# Mg2SiO4 (spinel): matching a target lattice parameter a by varying the pressure

We searched for the pressure that gave Mg2SiO4 (spinel) a lattice parameter a of 8.10 Å, within 0.01 Å. The calculations used revTPSS in VASP. Runs were possible only at 0, 2.5, 5 and 7.5 GPa.

First we tried 5 GPa. That gave 8.03 Å.

Pressure usually shortens the lattice parameters. The value so far was too low, so this fixed the side to search. We ran 0 GPa and obtained 8.10 Å.

This was within the tolerance. The search stopped.